Tuning the density of Co3Cu (P-6m2) through the biaxial strain in the (0001) plane

To find the biaxial strain in the (0001) plane that gives Co3Cu (P-6m2) a density of 9.43 g/cm³ (within 0.02 g/cm³), I ran GPAW 26.7.0 with PBEsol at several settings. Keep in mind that the settings are limited to -1.6, -0.8, 0, +0.8 and +1.6 %.

The starting point was 0 %, which gave 9.33 g/cm³.

The value is too low. From physics, stretching a crystal usually lowers its density. So the next run uses -0.8 %. The result is 9.43 g/cm³. This lies within the tolerance of the target. The search took two runs.